## Which pressure gives SnSe2 (CdI2 type) the volume per atom we want

Goal: find the pressure at which the volume per atom of SnSe2 (CdI2 type) is 26.5 Å³, give or take 0.5 Å³. The calculations are done with PBE+D3(BJ) in the unnamed code. Runs can only be done at the following settings: -1, 0, 2.1, 3, 4.5 and 50 GPa.

At 0 GPa, the first calculation gives 25.6 Å³. The value so far is too low. Since pressure lowers the volume per atom, the next setting to try is −1 GPa, and it gives 26.8 Å³.

That lands within the tolerance, so we are done after two runs. Interpolating between the runs, we would expect exactly 26.5 Å³ at about −0.750 GPa.